# Search over pressure for a set lattice parameter c in LiAgSb2F12 (R-3m)

At what pressure does the lattice parameter c of LiAgSb2F12 (R-3m) reach 29.828 Å, within 0.020 Å? Calculations with PET-MAD-S 1.6 in UPET 0.3.1 answer this. The settings that can be computed are 0, 2.5, 5, 7.5 and 10 GPa.

First run: 30.176 Å at 2.5 GPa.

A value that is too high calls for a change of setting. It is known that pressure usually shortens the lattice parameters. This points to 5 GPa. With 5 GPa, the value is 30.041 Å.

The last two points, joined by a straight line, meet the target at about 8.9 GPa. The closest setting on offer is 10 GPa. There the value is 29.828 Å.

This is within the tolerance of the target. The search ends.

Each run from the text above appears in the following table. Rows follow the order of the runs.

```
pressure (GPa),c (Å)
2.5,30.176
5,30.041
10,29.828
```